### Target density of states near the Fermi level within a set of crystals that contain sulfur

Goal: find which of 13 crystals that contain sulfur has a density of states near the Fermi level of 0.69 states/eV per atom, within 0.04 states/eV per atom. Candidates are calculated one at a time with PBE in ABINIT.

The mean atomic mass of each candidate is already known:

| candidate | structure | mean atomic mass (u) |
|---|---|---|
| KTaS3 | cubic perovskite | 63 |
| TaFePb2S6 | Fm-3m | 84 |
| CaOsS3 | I4/mcm | 65 |
| LiMnS2 | R-3m | 31 |
| V2S5 | I4/mmm | 37 |
| CaOsS3 | cubic perovskite | 65 |
| Ag4TeS | R-3m | 99 |
| Hg2TeS | R3m | 140 |
| TiS | rock salt | 40 |
| CdSnSeS | P4/mmm | 86 |
| TiS | zinc blende | 40 |
| TiS | NiAs type | 40 |
| Zn2Si2Te3S3 | C2/m | 67 |

For crystals that contain sulfur, earlier results link a higher mean atomic mass mostly to a lower density of states near the Fermi level. The next candidate is chosen accordingly.

The first calculation, for Ag4TeS, gives 0.13 states/eV per atom. Below target. The next candidate, KTaS3, has a lower mean atomic mass of 63 u and gives 0.35 states/eV per atom. The value falls short, so we choose a lower mean atomic mass. V2S5, with 37 u, gives 0.67 states/eV per atom. This is the crystal that was looked for, and the search ends.